We searched 11 crystals that contain vanadium for one with a longitudinal speed of sound of 6.47 km/s, within 0.10 km/s, calculating the longitudinal speed of sound of each candidate in turn with PBEsol in Quantum ESPRESSO 7.5. We started from the volume per atom of the candidates, which earlier calculations had already provided, as given below.

```
candidate	structure	volume per atom (Å³)
VBS4	I-4	19.37
V3Ir	Pm-3n	13.21
VRe	CsCl type	13.56
VRuSb	half-Heusler	17.77
TaV2W	Heusler	14.69
V3Rh	Pm-3n	13.12
V3Co	Pm-3n	12.06
TaVN	P3m1	11.81
VZn3	Cu3Au type	13.25
TiVC	P4/nmm	11.36
VW2N3	R32	9.53
```

The choice of the next candidate followed earlier results for crystals that contain vanadium, in which a larger volume per atom was mostly accompanied by a lower longitudinal speed of sound.

The search began with V3Rh. Its longitudinal speed of sound was calculated as 6.94 km/s. That was too high, so a crystal with a larger volume per atom came next: TaV2W, whose volume per atom was 14.69 Å³. It gave 4.87 km/s. A linear estimate from the last two results placed the target near a volume per atom of 13.48 Å³. The closest remaining candidate was VRe (13.56 Å³), which gave 5.92 km/s. From the last two results, a linear estimate pointed to a volume per atom of about 12.97 Å³. Among the remaining candidates, V3Ir was closest, with 13.21 Å³, and its result was 6.33 km/s. After four runs, the search was stopped. The results and the search rule placed the volume per atom of the wanted crystal between 13.12 Å³ and 13.21 Å³, and no remaining candidate had a value there. Of the crystals computed, V3Ir came closest, with 6.33 km/s against the target of 6.47 km/s.